**Finding the biaxial strain in the (010) plane that gives ZrTi3O8 (C222) its target volume per atom**

We want the biaxial strain in the (010) plane at which the volume per atom of ZrTi3O8 (C222) comes to 12.644 Å³, give or take 0.020 Å³. Calculations with PBE in ABINIT 10.8.3 should tell us. The choice is restricted to the settings we can actually run, which are -1.5, 0, +1.5 and +3 %.

Starting point: 0 %, which gives 12.399 Å³. So far the result is too low. We know that stretching a crystal usually gives it more volume, so that points to +3 % as the next setting. It gives 12.657 Å³. That result is within the tolerance, which wraps up the search after two runs.